## Tuning the lattice parameter c of Ge (P6_3/mmc) by pressure

The pressure giving a lattice parameter c of 13.224 Å ± 0.020 Å for Ge (P6_3/mmc) is sought. Runs are made with PBE in VASP. Only the settings 0, 1.5, 3 and 6 GPa are available for calculation.

At 3 GPa, 13.134 Å is obtained. Because pressure usually shortens the lattice parameters, and the value obtained so far is too low, the search was moved to 1.5 GPa. This run gave 13.220 Å. This meets the target of 13.224 Å within the tolerance. No further runs were made.